At which pressure does the lattice parameter a of BaMg2Sb2 (P-3m1) equal 4.6873 Å, within 0.0080 Å? The question is answered by LAK calculations in VASP 6.6.1. Runs are restricted to the settings 0, 1.5, 3 and 4.5 GPa.

At 0 GPa, the first run yields 4.8408 Å.

At this stage the result was too high. It is known that pressure usually shortens the lattice parameters. Accordingly, the search moved to 1.5 GPa, where the calculated value was 4.7828 Å.

The straight line through the two most recent points crosses the target at about 4.0 GPa. A run at 4.5 GPa, the nearest available setting, gives 4.6893 Å.

As this is within the tolerance of the target value, no further runs were made. The search required three runs.